## Solving for pressure at a prescribed lattice parameter b of Si2Sn3C3 (Amm2)

Target: a lattice parameter b of 6.0789 Å within 0.0060 Å for Si2Sn3C3 (Amm2). Variable: pressure. Calculations: PET-OMAD-S, UPET. Given: calculations can be carried out at 0, 3, 6 and 9 GPa and at no intermediate or further setting.

At 9 GPa, the first run gives 6.0442 Å. The value so far is too low. Since pressure usually shortens the lattice parameters, the next setting is 3 GPa, on the side this indicates. It gives 6.1108 Å. A straight line through the last two runs reaches the target at about 5.9 GPa. The nearest available setting is 6 GPa, which gives 6.0815 Å. The target is 6.0789 Å, and this result is within the tolerance. Total: three runs.

Summary of runs in the sequence carried out:

| pressure (GPa) | b (Å) |
|---|---|
| 9 | 6.0442 |
| 3 | 6.1108 |
| 6 | 6.0815 |